Calculations with PET-OMAD-S in UPET 0.3.1 are used to determine the strain along [11-20] under uniaxial stress at which the volume per atom of Cd6Te2SeS3 (P3m1) equals 28.27 Å³, within 0.01 Å³. Calculations can be carried out at the following settings only: -1.5, -0.75, 0, +0.75 and +1.5 %.

First, the calculation is carried out at -1.5 %. The result is 28.15 Å³. It is known that stretching a crystal usually gives it more volume. With the current value too low, the setting is therefore moved to -0.75 %, and 28.21 Å³ is obtained. A straight line through the last two runs reaches the target at about 0.00 %. The nearest available setting is 0 %, which gives 28.28 Å³. The target of 28.27 Å³ is thus met within the tolerance, and the search is complete after three runs.